The biaxial strain in the (001) plane at which GaCuTe2 (I-42d) attains a strain normal to the plane of -0.936 %, within 0.200 %, is sought through calculations with PW91 in SIESTA. Values exist only at -1.6, -0.8, +0.8 and +1.6 %, with no intermediate settings.

Initially, at -0.8 %, the value is 0.908 %. It is known that a crystal that is stretched in a plane usually gets thinner across it. As the value obtained so far is too high, +1.6 % is chosen next and yields -1.793 %. A straight line through the last two runs reaches the target at about +0.84 %, and the nearest available setting, +0.8 %, gives -0.908 %. As this lies within the tolerance, no further runs are needed. The search took three runs.

The table below gives every run in sequence.

| strain (%) | normal strain (%) |
|---|---|
| -0.8 | 0.908 |
| 1.6 | -1.793 |
| 0.8 | -0.908 |